Among 13 crystals of space group P3m1 that contain phosphorus, the one sought has an elastic constant C12 of 24 GPa, allowing 1 GPa. Its elastic constant C12 is obtained candidate by candidate with PET-OMat-S in UPET 0.3.1.

Each candidate's mean nearest-neighbour distance, taken from earlier calculations, is shown in the following table.

```
candidate    mean nearest-neighbour distance (Å)
AlGa2In3P6                                2.4438
Ga3BiSbP                                  2.5606
Al6PN5                                    1.9401
MgCd2AsP                                  2.7260
AlTlAsP                                   2.5188
Al8P3N5                                   2.0206
Ga2InP3                                   2.4091
Ga3In3Sb2P4                               2.5385
GaAlP2                                    2.3825
GaInAsP                                   2.4649
In3Bi2P                                   2.7701
AlGa5As2P4                                2.3771
Ca2PH                                     2.5335
```

Within crystals of space group P3m1 that contain phosphorus, earlier results link a larger mean nearest-neighbour distance to a lower elastic constant C12 in most cases, which guides the choice of candidates.

The first candidate is AlTlAsP, with an elastic constant C12 of 41 GPa. Since the result exceeds the target, In3Bi2P follows, its mean nearest-neighbour distance being larger at 2.7701 Å. The result is 24 GPa. The search ends here, since this crystal meets the target of 24 GPa.